Which of these 8 crystals that contain tungsten has a density of states near the Fermi level of 0.833 states/eV per atom, within 0.020 states/eV per atom? To find out, we calculate the density of states near the Fermi level candidate by candidate, with PBE in ABINIT 10.8.3. We take the crystal structures as relaxed earlier with PBEsol.

For every candidate the mean atomic mass is known in advance, as listed below.

| candidate | structure | mean atomic mass (u) |
|---|---|---|
| AlWMo | I4mm | 102 |
| ZrVWC2 | R3m | 70 |
| TiIr2W | P4/mmm | 154 |
| AlWB3 | Cm | 49 |
| NiW2 | fluorite | 142 |
| WSi2 | fluorite | 80 |
| Al5RhW2 | P4/mmm | 76 |
| NbWMo | I4mm | 124 |

Earlier results for crystals that contain tungsten show that those with a higher mean atomic mass mostly have a higher density of states near the Fermi level. We use this to guide the choice of candidates.

1. Our starting candidate is AlWMo. Its density of states near the Fermi level turns out to be 0.766 states/eV per atom.
2. Since the value is too low, the next candidate should have a higher mean atomic mass. We take NbWMo, with 124 u, which gives 0.420 states/eV per atom.
3. With NbWMo, the value moved away from the target rather than towards it. The mean atomic mass alone does not settle the question, so the search continues. We are below the target, and a crystal with a higher mean atomic mass comes next: TiIr2W, at 154 u. Its result is 0.841 states/eV per atom.

The result lies within the tolerance, which makes this the crystal sought. No further candidates need to be checked.